Finding the compressive stress along z that gives Rh2O3 (tetradymite) a target width of the top valence band

Goal: a width of the top valence band of 1.10 eV (tolerance 0.01 eV) for Rh2O3 (tetradymite), by adjusting the compressive stress along z. Method: r2SCAN+rVV10 in the unnamed plane-wave code. Calculations can be carried out at -2, 0, 1 and 5 GPa and at no other setting.

Starting point: 0 GPa, result 0.93 eV.

The value is below the target. To find the direction, I tried -2 GPa, which gave 0.83 eV.

A straight line through the last two runs reaches the target at about 3.4 GPa. The nearest available setting is 5 GPa, which gave 1.10 eV.

The result lies within the tolerance of the target, so no further runs are needed.